Calculations with r2SCAN in VASP are used to locate the strain along [11-20] under uniaxial stress at which the volume per atom of CuCSN (P6_3mc) equals 16.62 Å³ to within 0.02 Å³. Runs are available only at -4.5, -3, -1.5 and 0 %.

Run 1 at 0 %: 16.94 Å³.

The last result is too high. Given that stretching a crystal usually gives it more volume, the search continues with -3 %. The result there is 16.74 Å³.

The last two results, joined by a straight line, point to about -4.8 %. We run the nearest available setting, -4.5 %, and obtain 16.63 Å³.

The value falls inside the tolerance, and the search ends here.

For reference, the runs are listed below in the order performed.

| strain (%) | volume per atom (Å³) |
|---|---|
| 0 | 16.94 |
| -3 | 16.74 |
| -4.5 | 16.63 |